## Finding the isotropic strain at which SnTe (rock salt) reaches a chosen width of the top valence band

The aim is a width of the top valence band of 3.42 eV for SnTe (rock salt), within 0.03 eV, by changing the isotropic strain. Each setting was calculated with r2SCAN, using the unnamed code. Keep in mind that we can only run the calculations at 0, +0.5, +1, +1.5, +2, +2.5 and +3 %, so the answer has to be one of those settings.

I started at 0 %, which gives 3.97 eV. Starting at an extreme setting has a useful consequence here: the value was too high, so every remaining candidate lies on the same side. The next run used +1 % and returned 3.74 eV.

If the value changed linearly, the target would be reached near +2.39 %. So the next run is at +2.5 %, the nearest setting available, giving 3.42 eV. This is close enough to the target of 3.42 eV, and the search ends after three runs.